Finding the share of In replaced by Sc that gives GaInN2 (Cm) the mean nearest-neighbour distance we want

I searched for the share of In replaced by Sc at which the mean nearest-neighbour distance of GaInN2 (Cm) is 1.9946 Å, give or take 0.0009 Å, using PBEsol in VASP 6.6.1. Only 0, 25, 50, 75 and 100 % are available as settings for these runs.

The first run, at 50 %, gave 1.9921 Å. Since the value was too low and a single run gives no direction, I tried 75 % next and got 1.9880 Å. Drawing a straight line through the last two results puts the target near 35 %, so I went to the closest setting, 25 %, and got 1.9944 Å. Since that falls inside the tolerance, no further runs were needed. In total it took three runs.